## The elastic constant C33 of crystals of space group P-4m2 and the search for a target value

This section describes a search among 9 crystals of space group P-4m2 for an elastic constant C33 of 158.24 GPa, allowing 5.00 GPa. Candidates are calculated one at a time with SevenNet-0 in SevenNet.

Earlier calculations provide the mean nearest-neighbour distance of every candidate. These values are collected in the following table.

| candidate | mean nearest-neighbour distance (Å) |
|---|---|
| LuTaSe4 | 2.75 |
| La2Co3AuSi4 | 2.54 |
| Al2SbP | 2.47 |
| B2AsP | 2.01 |
| Ga2SbP | 2.48 |
| Si7C | 2.20 |
| Zr2HfNbO8 | 2.07 |
| Cu2PF | 2.16 |
| In2SbP | 2.68 |

Among crystals of space group P-4m2, a larger mean nearest-neighbour distance mostly goes with a lower elastic constant C33, as earlier results show. This tells us which candidates to try first. We begin with Ga2SbP, whose elastic constant C33 comes out at 82.43 GPa. This is too low, so the next candidate should have a smaller mean nearest-neighbour distance. We take Cu2PF, with a mean nearest-neighbour distance of 2.16 Å, and obtain 252.46 GPa. Since the value is too high, we choose Al2SbP, which has a larger mean nearest-neighbour distance of 2.47 Å. The calculation yields 101.90 GPa. Too low. Following the rule of thumb, we move to a smaller mean nearest-neighbour distance and calculate Si7C (2.20 Å), which gives 159.59 GPa. This is close enough to the target of 158.24 GPa, so this is the crystal we set out to find.